**The biaxial strain in the (110) plane at which Al2Ga3InP6 (P-4m2) attains a chosen volume per atom**

Here the question is at which biaxial strain in the (110) plane the volume per atom of Al2Ga3InP6 (P-4m2) comes to 20.60 Å³ (within 0.03 Å³). Calculations with PBEsol in VASP provide the answer. Runs are available at -3, -2, -1 and 0 % and at no other settings.

At −1 %, the starting point, the result is 20.83 Å³. The value so far is too high. Since stretching a crystal usually gives it more volume, the next run moved to −3 %, which gave 20.37 Å³. The linear estimate based on the last two runs is about −2.0 %. Running at −2 %, the nearest setting on offer, gives 20.60 Å³. The result falls within the tolerance, so this setting is the one we keep.